Among 11 crystals of space group I-4m2, we look for a band gap of 1.982 eV, allowing a tolerance of 0.100 eV. The band gap is computed with HSE06 in VASP 6.6.1, one candidate at a time. As a starting point, the table below gives the mean nearest-neighbour distance of each candidate, taken from earlier calculations.

<table>
<tr><th>candidate</th><th>mean nearest-neighbour distance (Å)</th></tr>
<tr><td>Al4GaAs3P2</td><td>2.414</td></tr>
<tr><td>KLiZnTe2</td><td>2.935</td></tr>
<tr><td>TiSiO4</td><td>1.791</td></tr>
<tr><td>ZrTiO4</td><td>1.977</td></tr>
<tr><td>Al2In3P5</td><td>2.463</td></tr>
<tr><td>In2CuSbSe2</td><td>2.591</td></tr>
<tr><td>Sc2AgAsSe2</td><td>2.604</td></tr>
<tr><td>KLiHgTe2</td><td>3.055</td></tr>
<tr><td>Be4CdSe3S2</td><td>2.220</td></tr>
<tr><td>KLiCdTe2</td><td>3.052</td></tr>
<tr><td>KLiMgTe2</td><td>3.011</td></tr>
</table>

Earlier results for crystals of space group I-4m2 show a tendency for the band gap to be smaller when the mean nearest-neighbour distance is larger. This is used to guide the selection.

Starting with Al4GaAs3P2, we obtain a band gap of 2.165 eV. This is too high, so a crystal with a larger mean nearest-neighbour distance comes next: Al2In3P5, whose mean nearest-neighbour distance is 2.463 Å. It gives 2.059 eV. This crystal matches the target of 1.982 eV within the tolerance and is the one that was looked for.